### Finding the pressure that gives AlAg (Cmmm) a chosen lattice parameter a

The question here is which pressure sets the lattice parameter a of AlAg (Cmmm) to 2.8685 Å, within 0.0020 Å, and we answer it with PET-OMAD-S calculations in UPET. Only the settings 0, 2.5, 5 and 10 GPa are open to calculation.

We start at 0 GPa and obtain 2.8798 Å. The current result is too high. It is known that pressure usually shortens the lattice parameters. The search accordingly steps to 2.5 GPa, where the value becomes 2.8682 Å. This is close enough to the target of 2.8685 Å, which ends the search after two runs.